Calculations with PBE+D3(BJ) in GPAW 26.7.0 are used to determine the pressure at which ReW2MoS8 (P3m1) has a density of 7.7 g/cm³, to within 0.1 g/cm³. No settings other than 0, 2, 4 and 8 GPa were considered in the runs.

The first run, at 0 GPa, gives 7.3 g/cm³. The current value is too low, and the physics offers a clear guide here: pressure raises the density. Following this, the search turns to 2 GPa, where the value is 7.5 g/cm³. A straight line through the last two runs reaches the target at about 4.0 GPa. The nearest available setting is 4 GPa, which gives 7.7 g/cm³. This meets the target of 7.7 g/cm³ within the tolerance, which concludes the search after three runs.